### Target density of states near the Fermi level: a search across crystals that contain vanadium

This section describes how I searched 8 crystals that contain vanadium for a density of states near the Fermi level of 0.58 states/eV per atom (within 0.02 states/eV per atom), computing the density of states near the Fermi level for each candidate in turn with PBEsol in Quantum ESPRESSO. Earlier calculations provide the mean nearest-neighbour distance for each candidate, as listed in the following table.

<table>
<tr><th>candidate</th><th>structure</th><th>mean nearest-neighbour distance (Å)</th></tr>
<tr><td>Ta2V</td><td>I4/mmm</td><td>2.7125</td></tr>
<tr><td>HfTiV2Si4</td><td>Pm</td><td>2.4578</td></tr>
<tr><td>V2SeS</td><td>C2/m</td><td>2.3549</td></tr>
<tr><td>VMnAlB2</td><td>Amm2</td><td>2.0158</td></tr>
<tr><td>VPtSi</td><td>half-Heusler</td><td>2.4920</td></tr>
<tr><td>Ta3VC4</td><td>Pm-3m</td><td>2.1901</td></tr>
<tr><td>V4Mn4N</td><td>Imm2</td><td>2.0262</td></tr>
<tr><td>VAl2</td><td>I4/mmm</td><td>2.6204</td></tr>
</table>

Among crystals that contain vanadium, a larger mean nearest-neighbour distance has mostly gone with a higher density of states near the Fermi level in earlier results, and I chose candidates accordingly. For the first candidate, Ta2V, the calculation gives 1.47 states/eV per atom. The value is above the target. Moving to a smaller mean nearest-neighbour distance, I calculated VMnAlB2, whose mean nearest-neighbour distance is 2.0158 Å, and found 0.59 states/eV per atom. That is within the tolerance of the target, and I stopped the search at this crystal.